# Finding the share of Hf replaced by Ti at which Hf8C5 (R-3m) reaches a target lattice parameter c

We seek the share of Hf replaced by Ti at which the lattice parameter c of Hf8C5 (R-3m) reaches 15.53 Å within 0.06 Å, using calculations with SevenNet-l3i5 in SevenNet 0.13.0. Computations were restricted to 0, 12.5, 50, 75 and 100 %.

We start at 100 %, which gives 14.89 Å. The first run, at the limit of the available settings, gave too low a value. Only the settings on one side are left, and 75 % is tried next: 15.12 Å. From a straight line through the last two results, the target lies at about 30 %. We run at 12.5 %, the nearest setting available, and obtain 15.95 Å. A linear estimate from the last two runs puts the target at about 44 %. The nearest setting available is 50 %, which gives 15.53 Å. This meets the target within tolerance, which ends the search.

The table below gives every run in chronological order.

```json
[
  {"share replaced (%)": 100, "c (Å)": 14.89},
  {"share replaced (%)": 75, "c (Å)": 15.12},
  {"share replaced (%)": 12.5, "c (Å)": 15.95},
  {"share replaced (%)": 50, "c (Å)": 15.53}
]
```